I want to know at which biaxial strain in the (10-10) plane the density of AlGaO3 (R32) comes to 5.108 g/cm³, within 0.010 g/cm³. To find out, I run PBE calculations in VASP. I can only run the calculation at the following settings: -3.6, -2.4, -1.2 and 0 %.

The first run, at −1.2 %, gives 5.180 g/cm³. My result is too high at this point. Since stretching a crystal usually lowers its density, the next setting should be 0 %. It gives 5.101 g/cm³. The result is close enough to the target, so I end the search after two runs. Between the runs, an interpolation places exactly 5.108 g/cm³ at roughly −0.11 %.